# Searching bismuth-doped crystals for a wanted substitution energy

The task here is to pick out, from 13 bismuth-doped crystals, one with a substitution energy of 2.7 eV to within 0.3 eV. The substitution energy is calculated one crystal after another, using r2SCAN in VASP.

From earlier calculations, the distance to the site's neighbours of each candidate is already known:

```
candidate  crystal structure                      defect  mean distance to neighbours (Å)
Al                       fcc  Bi-doped, cell of 36 atoms                             2.98
Zn2SeS                   R3m  Bi-doped, cell of 32 atoms                             2.62
MgCdTe2                 P3m1  Bi-doped, cell of 36 atoms                             2.87
TiSiC2                  P3m1  Bi-doped, cell of 36 atoms                             2.23
Si                   diamond  Bi-doped, cell of 54 atoms                             2.62
MoSi2                 P6_222  Bi-doped, cell of 27 atoms                             2.77
Si4GeC                  P3m1  Bi-doped, cell of 24 atoms                             2.33
SiGe                wurtzite  Bi-doped, cell of 36 atoms                             2.65
Si2Sn                  I-4m2  Bi-doped, cell of 30 atoms                             2.69
WO3                   P4/ncc  Bi-doped, cell of 32 atoms                             2.06
WGe2                  I4/mmm  Bi-doped, cell of 27 atoms                             2.82
SnSeS                   Imma  Bi-doped, cell of 24 atoms                             2.78
TiZn2O4               P4_322  Bi-doped, cell of 28 atoms                             2.21
```

Guide for the choice: in earlier results for bismuth-doped crystals, those with a larger distance to the site's neighbours mostly have a lower substitution energy. I started with Bi-doped TiZn2O4, which gives a substitution energy of 8.0 eV. The result is above the target, so the next candidate should have a larger distance to the site's neighbours. Bi-doped MgCdTe2 has 2.87 Å and comes out at 2.3 eV. A straight line through the last two results puts the target at a distance to the site's neighbours of about 2.82 Å. Among the remaining candidates, Bi-doped WGe2 comes nearest, at 2.82 Å. It gives 2.7 eV. That is the one. Finished after three runs.